### Biaxial strain in the (001) plane needed to reach a target strain normal to the plane for Sn (diamond)

Sought here is the biaxial strain in the (001) plane that gives Sn (diamond) a strain normal to the plane of 0.57 % within 0.10 %. The values come from PBEsol in Quantum ESPRESSO 7.5. Sampling is restricted to -1, -0.5, +0.5 and +1 %, with nothing in between.

First run: +1 %, giving -1.03 %. It is known that a crystal that is stretched in a plane usually gets thinner across it. With the current value too low, that points to +0.5 %, and the run there gives -0.47 %. Drawing a straight line through the last two points puts the target near -0.43 %, so -0.5 % comes next and gives 0.57 %. This falls within the tolerance, so the search for 0.57 % ends with three runs.